Matching a prescribed band gap within a set of crystals that contain scandium

Which of 13 crystals that contain scandium has a band gap of 2.104 eV, within 0.100 eV? We calculate band gap for one candidate at a time, at the PBE level with GPAW. From earlier calculations, the mean nearest-neighbour distance of every candidate is already known and is given in the following table.

```
candidate,mean nearest-neighbour distance (Å)
ScPb2BiO6 (P4/mmm),2.2196
ScBSe3 (I-4m2),2.3232
Sc2Ru2SiGe (Pmn2_1),2.5657
BaSc2HfO6 (R32),2.0730
ScGe (Cmcm),2.7020
ScAlO3 (R3m),1.8794
BaSc2TiO6 (R32),1.9901
Sc2BeP2Te (P-6m2),2.3740
ScCuTe2 (P3m1),2.6667
Sr2ScTaO6 (Fm-3m),2.1822
ScAlGaInS6 (R3),2.4692
ScB2 (P6/mmm),2.0513
ScSi4Sn3 (Pm-3m),2.8136
```

Among crystals that contain scandium, a larger mean nearest-neighbour distance has mostly gone with a smaller band gap in earlier results. The choice of candidates follows this trend.

The first candidate, ScGe, gives a band gap of 0.000 eV. A smaller mean nearest-neighbour distance is needed, and ScPb2BiO6 (2.2196 Å) is calculated next, returning 0.000 eV. Next is ScAlO3, whose mean nearest-neighbour distance of 1.8794 Å is smaller. Its result is 2.788 eV. The linear estimate for mean nearest-neighbour distance is about 1.9629 Å. Of the remaining candidates, BaSc2TiO6 (1.9901 Å) is nearest and returns 2.077 eV. With this, the crystal sought is found after four runs.